### Search over biaxial strain in the (001) plane for the wanted volume per atom of SiO2 (rutile)

The question for SiO2 (rutile) is at which biaxial strain in the (001) plane its volume per atom reaches 7.85 Å³, within 0.01 Å³. We are answering it with CHGNet 0.3.0 calculations in the chgnet package. For now, the set of settings we can run is limited to -1.5, -1, -0.5 and 0 %.

We started at 0 % and got 8.04 Å³.
So far the result is too high. Since stretching a crystal usually gives it more volume, we moved to -0.5 % next, and that gave 7.98 Å³.
A linear estimate from the last two runs points to about -1.58 %. The nearest available setting is -1.5 %, and it gives 7.85 Å³.
That result falls inside the tolerance, which completes the search.